Crystals of three elements screened by band gap

Which of 10 crystals of three elements has a band gap of 2.550 eV, within 0.100 eV? We calculate the band gap with PBE in SIESTA, one candidate at a time.

Here is the mean nearest-neighbour distance of each candidate, as found in earlier calculations.

\begin{tabular}{lrr}
\hline
candidate & structure & mean nearest-neighbour distance (Å) \\
\hline
Mn2ZnO4 & I4\_1/amd & 1.9468 \\
TaNbO5 & Pmc2\_1 & 1.8670 \\
In4As3N & Cmmm & 2.6802 \\
AlCuSn & I4mm & 2.7266 \\
LaOF & R-3m & 2.4722 \\
MoSnO5 & Amm2 & 1.9175 \\
Li2HfN2 & P-3m1 & 2.1172 \\
MgSnTe2 & R-3m & 3.0787 \\
HfNiSi & half-Heusler & 2.5041 \\
LiNbO3 & R3m & 1.9137 \\
\hline
\end{tabular}

We can lean on earlier results for crystals of three elements. In those, crystals with a larger mean nearest-neighbour distance mostly had a smaller band gap. The choice follows this trend. The first candidate is MoSnO5. Its band gap comes out as 0.000 eV. That is too low. So next we pick a crystal with a smaller mean nearest-neighbour distance: TaNbO5, at 1.8670 Å. It gives 2.602 eV. That is close enough to 2.550 eV. This crystal is the one we wanted.